Maximum zone-centre phonon frequency without LO shift across crystals of space group R3m that contain carbon: a targeted search

Aim: to find which of 13 crystals of space group R3m that contain carbon has a maximum zone-centre phonon frequency without LO shift of 1083.86 cm⁻¹, within 20.00 cm⁻¹. The maximum zone-centre phonon frequency without LO shift is calculated with PET-OMAD-S in UPET, one candidate at a time. The candidates and their mean nearest-neighbour distance, as obtained in earlier calculations, are set out below.

```
candidate  mean nearest-neighbour distance (Å)
GeSn4C5                                  1.970
SiSn3C6                                  1.870
TaNbSiC                                  2.308
Si9C5                                    1.910
TaVMoC2                                  2.100
NaCNO                                    1.512
Si9C                                     2.210
TiVMoC2                                  2.081
NbVCO                                    2.093
Ta2V2SiC3                                2.167
TaNb2WC4                                 2.194
HfVCN                                    2.135
Nb2Ge3C5                                 2.011
```

Within crystals of space group R3m that contain carbon, the mean nearest-neighbour distance and the maximum zone-centre phonon frequency without LO shift have so far tended to move in opposite directions, those with a larger mean nearest-neighbour distance mostly having a lower maximum zone-centre phonon frequency without LO shift. This informs the selection. The first candidate is Si9C, and its maximum zone-centre phonon frequency without LO shift comes out at 730.75 cm⁻¹. The result falls short of the target. The next candidate therefore has a smaller mean nearest-neighbour distance: TiVMoC2 (2.081 Å), which gives 695.13 cm⁻¹. The outcome for TiVMoC2 runs counter to the expected tendency. Clearly more than the mean nearest-neighbour distance matters here. The search is continued. Since the value lies below the target, Si9C5 is chosen for its smaller mean nearest-neighbour distance of 1.910 Å. Its result is 898.62 cm⁻¹. Below target. Next: SiSn3C6, smaller mean nearest-neighbour distance (1.870 Å). Result: 1094.28 cm⁻¹. This crystal meets the target of 1083.86 cm⁻¹, which concludes the search after four runs.